### Tuning the ionisation energy of Ge (diamond) through the thickness of a hydrogen-capped film with (110) faces

At what thickness of a hydrogen-capped film with (110) faces does the ionisation energy of Ge (diamond) come to 4.410 eV, within a tolerance of 0.030 eV? This is settled by calculations at the PBEsol level in Quantum ESPRESSO. Calculations are, however, available only at 4, 6, 8 and 10.1 Å, so the answer must be drawn from these settings alone.

At 4 Å, the calculation yields 4.890 eV. 6 Å is taken next, because the first run, made at the outermost setting, returned a value that was too high and so left only one direction open. The value at 6 Å is 4.568 eV. The direction was correct and the distance insufficient. A run at 8 Å, further along, gives 4.420 eV. This agrees with the target of 4.410 eV to within the tolerance, and the search ends after three runs.